Tuning the minimum direct gap of Zr3HfO8 (Amm2) by strain along [010] under uniaxial stress

We ask at which strain along [010] under uniaxial stress the minimum direct gap of Zr3HfO8 (Amm2) reaches 4.066 eV, within 0.005 eV, and answer with LDA calculations in SIESTA. A relaxation with PBE precedes these calculations and fixes the structures. Runs are available at 0, +0.75, +1.5 and +2.25 % and at no other setting.

The first run, at +1.5 %, gives 4.001 eV.

This is too low, and one run does not show which way to go, so we try 0 % next. It gives 4.067 eV.

The result lies within the tolerance, which ends the search after two runs.